Runs with r2SCAN+rVV10 in the unnamed code are used to find a crystal with a Fermi velocity of 1.6 ×10⁵ m/s, within 0.3 ×10⁵ m/s. There are 11 crystals that contain nickel to choose from, and they are calculated one at a time.

The volume per atom of each candidate is known from earlier calculations. The table lists these values.

```
candidate,volume per atom (Å³)
NiAuSn2 (P-3m1),19.3
InNi2Cu (P4/mmm),12.8
MnNi2Sn (Heusler),13.5
ZnNiSb (half-Heusler),16.7
AlNiCu2 (P4/mmm),11.5
Ni3Ge (Cu3Au type),10.9
LiNiSO (P3m1),11.1
AlNi2Cu (P4/mmm),11.1
Ni3Si (Cu3Au type),10.3
InNiSb (half-Heusler),19.8
NiAgO2 (R-3m),11.2
```

Among crystals that contain nickel, a larger volume per atom mostly goes with a higher Fermi velocity. The search uses this to pick candidates.

InNi2Cu is calculated first. It gives 4.4 ×10⁵ m/s.

The target is lower than this. A smaller volume per atom is needed. Ni3Si, with 10.3 Å³, yields 1.6 ×10⁵ m/s.

The target of 1.6 ×10⁵ m/s is reached within the tolerance. This crystal is the answer, found after two runs.